Tuning the density of CoCu6Pt (P4/mmm) by biaxial strain in the (001) plane

At which biaxial strain in the (001) plane does the density of CoCu6Pt (P4/mmm) reach 11.171 g/cm³, within 0.004 g/cm³? We answered this with calculations using PBEsol in VASP 6.6.1. The available runs are restricted to 0, +0.8, +1.6 and +2.4 %, and intermediate settings were not computed.

We started at 0 %, which gives 11.209 g/cm³. It is known that stretching a crystal usually lowers its density. As the value so far is too high, the search turned to +1.6 %, where the result was 11.140 g/cm³. A linear estimate from the last two runs points to about +0.88 %. We used +0.8 %, as near to this as possible, and found 11.172 g/cm³. This lies within the tolerance around the target of 11.171 g/cm³, so the search ends after three runs.